## A search over crystals that contain lithium for a given formation energy

Which of 12 crystals that contain lithium has a formation energy of -1.282 eV/atom, within 0.080 eV/atom? The formation energy is calculated for one candidate at a time, with PBEsol in the unnamed plane-wave code. The volume per atom of each candidate is known from earlier calculations and is listed in the following table.

```
candidate     structure  volume per atom (Å³)
Li2CdSiTe4        I-42m                 29.62
KLiNb2O6             R3                 12.41
LiAlSi           P4/nmm                 17.44
Li2Cd2Pd7Pt5      I-42m                 14.75
LiAgB2Se4           I-4                 18.01
Li4SO             P-43m                 16.97
LiVI2F             P2/m                 23.44
LiNbMnO4         P4_322                 11.28
Li4VCO6              C2                  9.64
Li2TaNbP2I2       P-6m2                 19.58
LiLaSi3            I4mm                 18.13
LiAgB2O4            I-4                  8.45
```

Since earlier results for crystals that contain lithium show that a larger volume per atom mostly comes with a higher formation energy, the candidates are chosen with this in mind.

We begin with LiAlSi, which gives -0.150 eV/atom.

Too high. We move to a smaller volume per atom and take Li4VCO6, whose volume per atom is 9.64 Å³. The result is -2.044 eV/atom.

A linear estimate from the last two results suggests a volume per atom of about 12.78 Å³. The closest remaining candidate is KLiNb2O6, at 12.41 Å³, which yields -2.565 eV/atom.

This departs from the rule of thumb: KLiNb2O6 lies further from the target. The volume per atom is thus not the only factor, and the search proceeds. Since the value lies below the target, Li4SO follows, with its larger volume per atom of 16.97 Å³. It yields -1.319 eV/atom.

The result falls within the tolerance, and the search among the crystals stops here after four runs.